# A crystal with a chosen Fermi velocity among crystals that contain selenium

For 10 crystals that contain selenium I look for a Fermi velocity of 10.6 ×10⁵ m/s, allowing 0.2 ×10⁵ m/s. The Fermi velocity is calculated in VASP with SCAN, one candidate after another. Before these calculations I relaxed the crystal structures with a different method, r2SCAN.

The mean atomic mass of each candidate is already known and is listed below.

| candidate | structure | mean atomic mass (u) |
|---|---|---|
| PdSe | zinc blende | 92.7 |
| CdPtTeSe | P4/mmm | 128.5 |
| CuSbSe2 | R3m | 85.8 |
| PdSe | rock salt | 92.7 |
| Cd2TeSe | R-3m | 107.8 |
| PtGeTeSe | P4/mmm | 118.6 |
| CuSe | zinc blende | 71.3 |
| CoNiSe2 | R-3m | 68.9 |
| CuGeTeSe | P4/mmm | 85.7 |
| HgPtTeSe | P4/mmm | 150.6 |

I choose candidates with the help of earlier results for crystals that contain selenium: in these, the mean atomic mass and the Fermi velocity mostly rise together, so a higher mean atomic mass points to a higher Fermi velocity. Beginning with CuSe, I get 5.4 ×10⁵ m/s. Too low. I therefore pick PtGeTeSe, whose mean atomic mass is higher at 118.6 u, and obtain 10.6 ×10⁵ m/s. So this is the crystal the search was meant to find.